To identify which of 14 crystals that contain tellurium reaches a mean nearest-neighbour distance of 2.749 Å, within 0.010 Å, the candidates are calculated in turn with PBE+D3(BJ) in the unnamed plane-wave code.

Known values of the mean atomic mass are given for all candidates in the following table.

```
candidate       structure  mean atomic mass (u)
WMoTeS3              P3m1                    84
ScInTe3              P3m1                   109
Al6Ga2Te2Se3S3       P3m1                    56
Ga4TeS3              P3m1                    63
SnTeS                P3m1                    93
PtTeS               P-3m1                   118
TiPtTe2Se2           P3m1                   109
Ti3Te2S4            P-3m1                    59
ZrHf2TeSeS4            Cm                    87
Hf4TeSeS6              Pm                    93
ReTeSe              P-6m2                   131
BiAsTe2S              R3m                   114
NbSnTe4              P2/m                   120
GaInTe2               R3m                   110
```

Earlier results for crystals that contain tellurium show that a higher mean atomic mass mostly goes with a larger mean nearest-neighbour distance. This is used to guide the choice.

For BiAsTe2S, taken first, the mean nearest-neighbour distance is found to be 2.884 Å.

The value lies above the target. The next candidate, SnTeS, has a lower mean atomic mass (93 u) and yields 2.745 Å.

The target is met by this crystal, so no further candidates are examined.